**Electron affinity of WS2 (P6_3/mmc) as a function of number of layers**

Which number of layers gives WS2 (P6_3/mmc) an electron affinity of 4.20 eV within 0.02 eV? Calculations with LDA in GPAW with local orbitals answer this. The calculations start from structures that had already been relaxed with rev-vdW-DF2. Calculations are available only at 1, 2, 3 and 5 layers.

The first run, at 3 layers, gives 4.29 eV. The value is too high, but a single point gives no direction. At 1 layer the result is 4.02 eV. Between 1 layer and 3 layers the value crosses the target, so 2 layers is chosen next. It gives 4.20 eV. The value of 4.20 eV at 2 layers is within tolerance, so the search stops after three runs.